At which biaxial strain in the (100) plane does the strain normal to the plane of ZrGeO4 (I4_1/a) reach 1.390 %, within 0.100 %? We answer this with LDA calculations in VASP. Only the settings -1.6, -0.8, +0.8 and +1.6 % are admissible for the calculations.

The search begins at +0.8 %, with a result of -0.652 %.

-0.8 % is chosen next because the value is too low and a crystal that is stretched in a plane usually gets thinner across it. This run gives 0.667 %.

From a straight line through the last two runs, the target lies near -1.68 %. Running at the nearest setting, -1.6 %, yields 1.344 %.

No further adjustment is required, as this result meets the tolerance.

The complete sequence of runs is given in the table below.

```
strain (%),normal strain (%)
0.8,-0.652
-0.8,0.667
-1.6,1.344
```